Candidates among crystals of space group Imm2 for a chosen formation energy

The aim is to find which of 10 crystals of space group Imm2 has a formation energy of −0.613 eV/atom, to within 0.070 eV/atom. The formation energy is calculated for one candidate at a time with PBEsol in CP2K 2026.2.

Previously calculated values of the volume per atom are as follows for each candidate.

| candidate | volume per atom (Å³) |
|---|---|
| KAlRu2O6 | 10.75 |
| AlCuPt | 13.48 |
| Si2SnPbC2 | 18.30 |
| CoPtRuSi6 | 14.48 |
| MgAl2Ga2CdO8 | 10.72 |
| CoPdRuSi6 | 14.24 |
| GeSb2Te2Se2 | 29.70 |
| SiGe3O8 | 9.27 |
| TaNbAs2 | 17.40 |
| CoNiRuSi6 | 13.47 |

Among crystals of space group Imm2, a larger volume per atom has mostly gone with a higher formation energy in earlier results. The search uses this to pick the next candidate.

1. Starting with KAlRu2O6, the result is −1.430 eV/atom.
2. The result falls short of the target, so a crystal with a larger volume per atom is needed. TaNbAs2, with 17.40 Å³, gives −0.621 eV/atom.

With this result the crystal sought has been found, and the search ends.